At which biaxial strain in the (001) plane does Hf2TiC3 (P2/m) have a density of 10.89 g/cm³, to within 0.03 g/cm³? Calculations with PET-OMat-S in UPET are used to answer this. For now, the runs are limited to the settings -3.6, -2.4, -1.2 and 0 %.

At −1.2 %, the first result is 10.50 g/cm³. At present the value is too low. Physics tells us that stretching a crystal usually lowers its density, so −3.6 % comes next. Its result is 10.89 g/cm³. Here the result falls within the tolerance around the target 10.89 g/cm³, and the search ends.